Si (diamond): the thickness of a hydrogen-capped film with (111) faces needed for a target band gap

The aim is the thickness of a hydrogen-capped film with (111) faces at which the band gap of Si (diamond) comes to 1.08 eV, within 0.02 eV. The runs use r2SCAN in VASP. All calculations use structures previously relaxed with PBE. No setting other than 9.5, 12.6, 15.8 and 18.9 Å can be run.

Starting at 9.5 Å, the value is 1.37 eV. Starting from an end of the range gave a value that was too high. All remaining settings lie on one side, and 12.6 Å is next. The result is 1.22 eV. That moved toward the target but fell short, so the search continues to 15.8 Å, which gives 1.13 eV. The direction was right, the step too small. At 18.9 Å, further along, the value is 1.07 eV. The result lies close enough to 1.08 eV, within the tolerance, and the search is complete.